# Search over biaxial strain in the (0001) plane for a target density in Sn3SeS5 (P3m1)

The aim is to find the biaxial strain in the (0001) plane at which the density of Sn3SeS5 (P3m1) reaches 4.75 g/cm³, within 0.01 g/cm³. This is determined by calculations with PET-MAD-S 1.6+D3(BJ) in UPET. Of all conceivable settings, runs are possible only at -0.75, 0, +0.75 and +1.5 %.

The search was started at 0 %, where a value of 4.70 g/cm³ was obtained. As the result is too low and stretching a crystal usually lowers its density, the search was moved accordingly. With -0.75 %, 4.75 g/cm³ was obtained. With this result inside the tolerance, the search was concluded after two runs.